The biaxial strain in the (11-20) plane at which the minimum direct gap of GaAlN2 (P3m1) reaches 2.469 eV, within 0.020 eV, is sought here by calculations with PBEsol in FLEUR. The settings considered here are restricted to -1, 0, +1 and +2 %.

Starting at 0 %, the calculation gives 2.835 eV. The value is too high. To determine which way the setting should be changed, a further run is performed at -1 %, which gives 2.904 eV.

As the last step led away from the target, the setting is moved the other way, to +1 %, resulting in 2.650 eV. A linear estimate from the last two runs places the target near +2.4 %. The closest setting available is +2 %, and it yields 2.458 eV. This lies within the tolerance, and the search was concluded after four runs.